We determine at what biaxial strain in the (0001) plane the volume per atom of SnPbO2 (R3m) comes to 17.825 Å³ within a tolerance of 0.070 Å³. The calculations are carried out with PET-MAD-S 1.6 in UPET 0.3.1. Only the settings -3, -1.5, 0, +1.5 and +3 % are admissible in the runs, which means that the search proceeds over these values alone.

The first run, at +3 %, gives 19.111 Å³. As the current result is too high and stretching a crystal usually gives it more volume, the search continues on the side this indicates, with 0 %. That run gives 18.534 Å³. The linear estimate from the last two runs places the target at roughly -3.7 %, so the next run is made at -3 %, the nearest setting available. It gives 17.807 Å³. That is close enough to the target, so the search stops at this point, having taken three runs.